Density of crystals with the half-Heusler structure that contain antimony: search for a set value

Question: which of the 8 crystals with the half-Heusler structure that contain antimony has a density of 8.75 g/cm³, within 0.09 g/cm³? The density is calculated with WC in Quantum ESPRESSO, one candidate at a time. Each candidate, with its mean atomic mass, which is already known:

| candidate | mean atomic mass (u) |
|---|---|
| NbFeSb | 90.17 |
| ScPtSb | 120.60 |
| TiCoSb | 76.19 |
| VFeSb | 76.18 |
| TaFeSb | 119.52 |
| ScNiSb | 75.14 |
| MnNiSb | 78.46 |
| ScPdSb | 91.05 |

Trend for crystals with the half-Heusler structure that contain antimony from earlier results: higher mean atomic mass, mostly higher density. The candidates are chosen accordingly. Starting with ScPtSb, the density comes out as 9.52 g/cm³. Too high, so a crystal with a lower mean atomic mass is next: TaFeSb, with mean atomic mass 119.52 u. It gives 11.62 g/cm³. Result for TaFeSb: further from the target, against expectation from mean atomic mass. The search continues nonetheless. Since the last result is too high, the next candidate has a lower mean atomic mass: MnNiSb, at 78.46 u, giving 7.90 g/cm³. A straight line through the last two results puts the target at a mean atomic mass of about 87.84 u. Nearest among those left: NbFeSb (90.17 u), which gives 8.75 g/cm³. The target is 8.75 g/cm³, and this crystal meets it. Total: four runs.